For Sn2SbCl (R-3m), the share of Cl replaced by Br is varied until the density reaches 5.414 g/cm³ within 0.010 g/cm³. All runs use PBE in VASP 6.6.1. The set of permitted settings is limited to 0, 25, 50, 75 and 100 %.

A first calculation at 50 % gives 5.486 g/cm³. This is too high, and one run does not show which way to go. A second run at 100 % gives 5.640 g/cm³.

A straight line through the last two runs reaches the target at about 27 %. The nearest available setting is 25 %, which gives 5.411 g/cm³. With this result inside the tolerance, the workflow finishes after three runs.